Runs at different values of the biaxial strain in the (001) plane were performed with r2SCAN in the unnamed plane-wave code in order to bring the density of La2Ti2O7 (Cmc2_1) to 5.751 g/cm³, within 0.010 g/cm³. The settings accessible to the calculations are restricted to 0, +1, +2 and +3 %.

The initial run is performed at 0 % and gives 5.778 g/cm³. It is known that stretching a crystal usually lowers its density. With the value so far too high, +2 % was therefore calculated next, giving 5.659 g/cm³.

The target lies between the results at 0 % and +2 %, so the next calculation is carried out at +1 %, giving 5.719 g/cm³. No setting was found within the tolerance. The target, 5.751 g/cm³, falls between the values for the neighbouring settings 0 % and +1 %, of which 0 % comes closest with 5.778 g/cm³. A straight line between them gives the target at approximately +0.5 %.

The runs are summarized below in chronological order.

| strain (%) | density (g/cm³) |
|---|---|
| 0 | 5.778 |
| 2 | 5.659 |
| 1 | 5.719 |